## The density of Co (hcp) as a function of biaxial strain in the (0001) plane

We want to find the biaxial strain in the (0001) plane at which Co (hcp) has a density of 9.202 g/cm³, to within 0.030 g/cm³. The calculations use PBEsol in VASP 6.6.1. Keep in mind that the runs are limited to -2, -1, 0, +1 and +2 %.

Starting at 0 %, we obtain 9.472 g/cm³.

The current value is too high. From physics, stretching a crystal usually lowers its density, so the search moves on to +1 %. The result is 9.336 g/cm³.

A linear estimate from the last two points puts the target near +2.0 %, so we run at +2 %, the closest setting, and get 9.204 g/cm³.

This is within tolerance: 9.204 g/cm³ at +2 %, found in three runs.